Question: which of 10 crystals that contain aluminium reaches a minimum direct gap of 2.856 eV, within 0.070 eV? I answer it one calculation at a time, with PBE+D4 in CP2K.

I start from the mean nearest-neighbour distances calculated earlier for each candidate.

<table>
<tr><th>candidate</th><th>mean nearest-neighbour distance (Å)</th></tr>
<tr><td>AlCuCl4 (P2/m)</td><td>2.352</td></tr>
<tr><td>AlBN2 (P-3m1)</td><td>1.650</td></tr>
<tr><td>AlBSbAs (P3m1)</td><td>2.238</td></tr>
<tr><td>AlB3N4 (Pmm2)</td><td>1.499</td></tr>
<tr><td>AlB3As4 (Pmm2)</td><td>2.011</td></tr>
<tr><td>Al4SbAsP2 (R3m)</td><td>2.415</td></tr>
<tr><td>AlB3P4 (Pmm2)</td><td>1.910</td></tr>
<tr><td>AlBBiAs (P3m1)</td><td>2.261</td></tr>
<tr><td>Al2GaInN4 (Pm)</td><td>1.924</td></tr>
<tr><td>AlGa2InAs4 (P-4m2)</td><td>2.487</td></tr>
</table>

My choice follows earlier results for crystals that contain aluminium, in which the minimum direct gap is mostly smaller where the mean nearest-neighbour distance is larger. I start with AlCuCl4. Its minimum direct gap comes out at 1.596 eV. That is below the target. Next is AlB3P4, with a smaller mean nearest-neighbour distance of 1.910 Å. Result: 0.655 eV. The result for AlB3P4 moved away from the target, against the rule of thumb. So the mean nearest-neighbour distance is not all that counts. I continue. Because the value is below the target, we look for a smaller mean nearest-neighbour distance and take AlB3N4 (1.499 Å). Its result is 2.886 eV. This crystal meets the target. Done after three runs.